Let us find, among 16 crystals that contain aluminium, one whose effective electron mass is 0.24 mₑ within 0.03 mₑ. We calculate the candidates one by one with PBE in GPAW. All crystal structures were first relaxed with PBEsol, and the calculations were then done on those structures. Here is the band gap of each candidate, taken from earlier calculations.

```
candidate,structure,band gap (eV)
Sc2AlGa3N6,P3m1,1.4
Lu2AlGaO6,C2/m,3.6
AlGaBi2O6,R3,3.0
AlInO3,I4/mcm,0.9
AlGaAsP,Pm,1.2
AlGa2In2As5,P1,0.5
Sc3AlO6,Cm,3.7
Al3Ga3Sb2As2P2,Pm,0.7
AlGa3S6,R3,1.1
LaLuAl2O6,Imm2,4.5
AlGaIn2SeS3,Pm,1.2
La2YAl3O9,Cmmm,3.3
Al2In3BSb3P3,P31m,0.4
AlGaHgTe4,I-4,1.2
AlPO4,P3_221,5.8
Mg2Al3GaO8,R-3m,4.6
```

This trend holds for crystals that contain aluminium in earlier results: a larger band gap mostly comes with a larger effective electron mass. It helps us decide which candidate to try. The first candidate is Sc2AlGa3N6. Its effective electron mass comes out as 0.43 mₑ. That's above the target. Next is AlGa2In2As5, whose band gap is smaller at 0.5 eV, and it gives 0.03 mₑ. The last two results define a straight line that meets the target at a band gap of around 1.0 eV. The nearest remaining crystal is AlInO3 (0.9 eV), which gives 0.22 mₑ. So this crystal is the one we were looking for.